The question is at which strain along [100] under uniaxial stress the band gap of Zn2Al3InO8 (Cm) reaches 2.244 eV, within 0.009 eV. Calculations with PBEsol+D3(BJ) in SIESTA 5.4.2 answer it. Runs are available only at -1, 0, +1 and +2 %.

The first run, at 0 %, gives 2.307 eV. This is too high. One run does not show which way to go, so a second run is made at −1 %. It gives 2.343 eV. A straight line through the last two results meets the target near +1.7 %. The run at +2 % gives 2.220 eV. From a straight line through the last two runs, the target lies at about +1.4 %. At +1 %, the nearest setting, the result is 2.264 eV. No setting meets the target of 2.244 eV. The two neighbouring settings +1 % and +2 % give results on either side of it. Both miss the tolerance. The best available setting is +1 %, which gives 2.264 eV. Linear interpolation puts the target near +1.5 %.